The question here is at which strain along [010] under uniaxial stress the density of YSc2Al2InN6 (C2) reaches 5.404 g/cm³, to within 0.004 g/cm³. We answer it with PET-OMAD-S calculations in UPET 0.3.1. The runs are restricted to -1.6, -0.8, 0, +0.8 and +1.6 %. No other settings can be used.

At -0.8 %, the first value obtained is 5.427 g/cm³. The value so far is too high. Since stretching a crystal usually lowers its density, the next run moves to 0 %, which gives 5.404 g/cm³. That is within the tolerance, and the search is complete.